Among 11 crystals that contain niobium, a crystal with a mean nearest-neighbour distance of 2.021 Å within 0.030 Å is sought. The mean nearest-neighbour distance is calculated for one candidate at a time, with MACE-MPA-0 in MACE.

Values of mean atomic mass, already known, are tabulated for the candidates below.

```
candidate   structure  mean atomic mass (u)
Nb3Ni      Cu3Au type                    84
Ta2NbC3          Ima2                    82
TaNbWC3          P3m1                    82
NbAl6W           C2/m                    55
ScHf2NbO8        Cmm2                    52
TaNbMo2          Cmm2                   116
NbW2CN2          Amm2                    83
SrNb6O16         Amm2                    39
TaNbH2O6           R3                    37
Ba2NbGaO6      P4/mmm                    53
TaNb4VN6          P-6                    57
```

For crystals that contain niobium, earlier results indicate that the mean nearest-neighbour distance is mostly larger where the mean atomic mass is higher. Candidates are chosen accordingly.

1. The search starts with NbW2CN2, which gives 2.176 Å.
2. With the result too high, Ta2NbC3 is calculated next, as its mean atomic mass of 82 u is lower. The value obtained is 2.148 Å.
3. A lower mean atomic mass is sought because the last value is too high. The candidate TaNb4VN6 (57 u) is taken and gives 2.072 Å.
4. A straight-line estimate through the last two results gives a mean atomic mass of about 40 u. The nearest remaining candidate, SrNb6O16 at 39 u, yields 1.996 Å.

The crystal sought is thereby found, and no further candidates are examined.